Task: find the share of Cd replaced by Zn at which the lattice parameter c of MgCd2Se3 (P3m1) reaches 10.0412 Å, within 0.0200 Å. Calculations use PBEsol in VASP. The run grid is fixed at 0, 33.3, 66.7, 83.3 and 100 %. Points between these settings cannot be run.

Start at 0 %. Result: 10.4344 Å. Run one was made at an extreme setting and came out too high. That leaves settings on one side only. 66.7 % is next, with a result of 10.1043 Å. By a straight line through the last two results, the target lies at about 79 %. Closest setting: 83.3 %. It gives 10.0396 Å. This is within the tolerance. The search ends after three runs.